This search looks for the uniaxial strain along x giving WS2 (P6_3/mmc) a minimum direct gap of 2.00 eV, with a tolerance of 0.01 eV. Each run is a PBE+D3(BJ) calculation in the unnamed code. The set-up allows -3, -2.4, -1.8, -1.2, -0.6 and 0 % only, so any answer has to come from one of these.

First run at 0 %: 1.83 eV. Value too low on the first run, at the limit of the range. With only one side left to try, -0.6 % is the obvious next step. It returns 1.87 eV.

A straight line through the last two runs reaches the target at about -2.55 %. The nearest setting available is -2.4 %, which gives 2.00 eV. -2.4 % gives 2.00 eV, close enough to 2.00 eV. Search closed after three runs.